## Finding the biaxial strain in the (010) plane that gives WMoN2 (Imm2) a target volume per atom

I wanted to find the biaxial strain in the (010) plane at which the volume per atom of WMoN2 (Imm2) reaches 9.707 Å³, within 0.020 Å³, using PET-OMAD-S calculations in UPET 0.3.1. In this setup, runs are possible only at -1.6, -0.8, 0, +0.8 and +1.6 %.

Starting point: 0 %, result 9.888 Å³. So far the result is too high. It is known that stretching a crystal usually gives it more volume. On that basis I continued with -1.6 %, which gave 9.694 Å³. The result lies within the tolerance of the target, so no further runs are needed. I estimate by interpolation that exactly 9.707 Å³ is reached at about -1.493 %.